Volume per atom of Ga4Sb2AsP (Cm) as a function of biaxial strain in the (001) plane

We determine, with PBEsol in ABINIT, the biaxial strain in the (001) plane at which Ga4Sb2AsP (Cm) attains a volume per atom of 24.98 Å³ to within 0.05 Å³. The accessible settings are restricted to -1.6, -0.8, 0, +0.8 and +1.6 %.

The run at 0 % returns 24.73 Å³.

The result so far is too low. Given that stretching a crystal usually gives it more volume, +0.8 % is run next and yields 24.98 Å³.

This is within tolerance of the target, and no further runs are needed.